We look among 11 crystals of space group P3m1 for one with an elastic constant C44 of 24 GPa, to within 1 GPa. Each candidate is calculated separately with r2SCAN in GPAW 26.7.0.

For each candidate we already have the mean nearest-neighbour distance from previous calculations, as listed here:

```
candidate   mean nearest-neighbour distance (Å)
HgCdSe2                                  2.6639
AlGa2SbAs2                               2.4898
Si5Sn                                    2.3897
MgZn2S3                                  2.3452
ZnCdSeS                                  2.4493
InAlSb2                                  2.7126
Al3SbP2                                  2.4173
Ga3SbP2                                  2.4287
ZnCd2Te2Se                               2.6537
AlInAsP                                  2.4812
In3SbP2                                  2.5955
```

In earlier results for crystals of space group P3m1, candidates with a larger mean nearest-neighbour distance mostly showed a lower elastic constant C44. That trend guides the selection here.

Starting with AlInAsP, we obtain 31 GPa. Too high. We move to a crystal with a larger mean nearest-neighbour distance, namely AlGa2SbAs2 (2.4898 Å), which gives 36 GPa. AlGa2SbAs2 went the wrong way, contrary to the rule of thumb. Clearly the mean nearest-neighbour distance does not decide everything here, and we carry on. To bring the value down toward the target, we try a larger mean nearest-neighbour distance. In3SbP2, at 2.5955 Å, gives 25 GPa. This crystal falls within the tolerance of the target, so the search ends with it.